This section determines the biaxial strain in the (001) plane required for AlSb (zinc blende) to reach a band gap of 1.131 eV within 0.020 eV. All runs were performed in Elk at the LDA level. Calculations are available only at -4.5, -3, -1.5 and 0 %.

Starting at -1.5 % gave 1.004 eV. As the result lies below the target and the trend is not yet known, a second point was calculated at -3 %, with the result 0.864 eV. Joining the last two results by a straight line puts the target at roughly -0.1 %. At 0 %, the nearest available setting, the result was 1.138 eV. This is within the tolerance of the target, and the search was ended after three runs.

The runs are summarised below in chronological order.

\begin{tabular}{lr}
\hline
strain (\%) & band gap (eV) \\
\hline
-1.5 & 1.004 \\
-3 & 0.864 \\
0 & 1.138 \\
\hline
\end{tabular}